# WSi2 (P6_222): maximum zone-centre phonon frequency without LO shift against biaxial strain in the (11-20) plane

Question: at which biaxial strain in the (11-20) plane does the maximum zone-centre phonon frequency without LO shift of WSi2 (P6_222) reach 433.7 cm⁻¹, within 2.0 cm⁻¹? We answer this with PBEsol calculations in VASP. Runs are only possible at -2, -1, 0, +1 and +2 %.

The search begins at +1 %, with a result of 410.6 cm⁻¹.

The value is below the target. To find the direction, a second run is made at +2 %. The result is 406.7 cm⁻¹.

Wrong direction. A run at 0 %, on the other side, gives 418.8 cm⁻¹.

From a linear estimate, the target lies at about -2.5 %. We pick -2 %, the nearest available setting, and get 451.3 cm⁻¹.

A linear estimate from the last two points puts the target near -0.9 %. We run -1 %, the closest setting. It gives 434.8 cm⁻¹.

That is close enough to 433.7 cm⁻¹. We stop after five runs.